Picking one of the indium-doped crystals by its maximum gap near the Fermi level

The question: which of 11 indium-doped crystals has a maximum gap near the Fermi level of 0.69 eV, within 0.08 eV? The maximum gap near the Fermi level is calculated with PBE in VASP, one candidate at a time.

The following table lists the distance to the site's neighbours of the candidates. All values come from earlier calculations.

```
candidate   crystal structure                                                                 defect  mean distance to neighbours (Å)
MgZnO2                   P3m1                                             In-doped, cell of 32 atoms                           2.1268
MgGeN2                   R-3m                                             In-doped, cell of 28 atoms                           2.2761
Zn2TeSe                   R3m                                             In-doped, cell of 28 atoms                           2.7810
CdPb3S4                  R-3m                                             In-doped, cell of 32 atoms                           2.8493
Zn3CdSe4                P-43m                                             In-doped, cell of 32 atoms                           2.6720
HfSiC2                    R3m  In-doped, +2.25% biaxial strain in the (0001) plane, cell of 28 atoms                           2.3305
MgO               zinc blende                                             In-doped, cell of 32 atoms                           2.1686
Al2Ga2GeO8               C2/m                                             In-doped, cell of 26 atoms                           2.1586
ZnCd3Se2S2                 Pm                                             In-doped, cell of 32 atoms                           2.6677
MgZn5O6                    R3                                             In-doped, cell of 24 atoms                           2.1286
HfGeO4                   Cmmm                                             In-doped, cell of 24 atoms                           2.1795
```

The trend holds within indium-doped crystals. Earlier results link a larger distance to the site's neighbours to a smaller maximum gap near the Fermi level in most cases. So the distance to the site's neighbours guides the choice.

First candidate: In-doped MgO, with a maximum gap near the Fermi level of 2.74 eV. Too high. The next choice is In-doped CdPb3S4, whose distance to the site's neighbours is larger, at 2.8493 Å. Its result is 0.52 eV. Drawing a straight line through the last two results gives about 2.7972 Å for the distance to the site's neighbours. Of those left, In-doped Zn2TeSe (2.7810 Å) is nearest: 0.43 eV. In-doped Zn2TeSe did not behave as the rule of thumb predicts. Its result is further from the target. The distance to the site's neighbours is only part of the picture. We are below the target. We pick a crystal with a smaller distance to the site's neighbours. That is In-doped Zn3CdSe4, with 2.6720 Å, and it gives 0.77 eV. This crystal is the one sought. The search took four runs.